The question was which of 11 crystals of space group P3m1 that contain nitrogen has a lattice parameter a of 3.54 Å, within 0.03 Å. I calculated the lattice parameter a one candidate at a time with r2SCAN+rVV10 in VASP 6.6.1. The table gives the mean atomic mass, known beforehand, for each candidate.

| candidate | mean atomic mass (u) |
|---|---|
| Al3B3P2N4 | 19.28 |
| ScAl4GaN6 | 25.55 |
| Ga2InBN4 | 40.14 |
| In3B3PN5 | 39.82 |
| Al3In3PN5 | 43.87 |
| Al3B3Sb2N4 | 34.41 |
| Al2GaP2N | 33.27 |
| Al3B3PN5 | 17.87 |
| Ga3B3PN5 | 28.55 |
| GaInAsN | 68.37 |
| YGaN2 | 46.66 |

The guide here was a trend from earlier results for crystals of space group P3m1 that contain nitrogen, in which a higher mean atomic mass mostly comes with a larger lattice parameter a.

Al3In3PN5 came first and gave 3.43 Å.

The value was below the target. Going to a higher mean atomic mass meant YGaN2, at 46.66 u, which gave 3.53 Å.

That puts it within the tolerance, so I stopped the search with this crystal.